We search for the share of Pt replaced by Ni that brings the density of PdPtSi (Amm2) to 11.3 g/cm³ ± 0.2 g/cm³. All runs use PET-OMat-S in UPET. Calculations can be done at 0, 33.3, 66.7 and 100 % only.

At 0 %, the first run gives 12.5 g/cm³.

The first run used a setting at one end of the range. Its result was too high. Only settings on one side remain, so the next run uses 33.3 %. It gives 11.2 g/cm³. The result meets the target of 11.3 g/cm³ within the tolerance. The search ends after two runs.